Among 8 crystals that contain sodium, one with a Fermi velocity of 2.004 ×10⁵ m/s, within 0.050 ×10⁵ m/s, was sought. Candidates were calculated one after another with LDA, using GPAW. The calculations used structures previously relaxed with PBEsol.

The following table gives the known mean atomic mass of each candidate.

```
candidate	mean atomic mass (u)
Na2AgN (P4/mmm)	42.0
NaVS2 (R3m)	34.5
NaS (zinc blende)	27.5
NaCaO2 (P4/mmm)	23.8
NaCdO2 (P4/mmm)	41.8
NaPbO2 (P4/mmm)	65.5
NaCdO2 (R-3m)	41.8
NaLiO2 (P4/mmm)	15.5
```

For crystals that contain sodium, earlier results indicated that the Fermi velocity was mostly higher where the mean atomic mass was higher. This rule guided the search.

The search began with NaPbO2, which gave 7.597 ×10⁵ m/s. Too high. The search moved to a lower mean atomic mass and chose NaS, at 27.5 u, which gave 1.246 ×10⁵ m/s. A linear estimate from the last two results placed the target near a mean atomic mass of 32.0 u. The closest candidate left was NaVS2, with 34.5 u, which gave 0.932 ×10⁵ m/s. Against expectation, NaVS2 moved the result away from the target, showing that the mean atomic mass did not settle the matter. A candidate with a higher mean atomic mass was needed because the result was too low. NaCdO2 (P4/mmm), with 41.8 u, gave 2.008 ×10⁵ m/s. The search ended here, since this was the crystal that had been sought.